Here, PET-OMAD-S calculations in UPET 0.3.1 locate the share of Cd replaced by Hg that gives CdS (wurtzite) a mean nearest-neighbour distance of 2.5266 Å to within 0.0006 Å. Runs are possible at 0, 25, 50, 75 and 100 % only.

At 75 %, the first calculation gives 2.5339 Å. That exceeds the target. To learn which way to go, a second run at 100 % follows and returns 2.5413 Å. A straight line through the last two runs reaches the target at about 50 %. The nearest available setting is 50 %, and it gives 2.5278 Å. The step went the right way and stopped short, so the run at 0 %, further along, follows and gives 2.5223 Å. The target lies between the results at 0 % and 50 %, so the next run uses 25 %, which lies between them. It gives 2.5249 Å. The settings 25 % and 50 % are neighbours, and the target of 2.5266 Å lies between their results, but neither result falls within the tolerance. The closest is 50 %, with 2.5278 Å. A straight line between the two results reaches the target at about 40 %.